Let me now determine at which pressure the mean nearest-neighbour distance of ZrHf2O6 (P-3m1) equals 2.1822 Å to within 0.0010 Å. I calculate it with PBEsol, running the unnamed code. For this question I work with the settings 0, 2.5, 5 and 10 GPa only, because those are the ones at which a run can be done.

At 10 GPa I obtain 2.1574 Å.
So far the result is too low, and I know that pressure usually brings the atoms closer together. That points me to 2.5 GPa. It gives 2.1760 Å.
If the value changed linearly, the target would be reached at about 0.0 GPa. The closest available setting is 0 GPa. It gives 2.1827 Å.
This is close enough to the target of 2.1822 Å, and the search ends after three runs.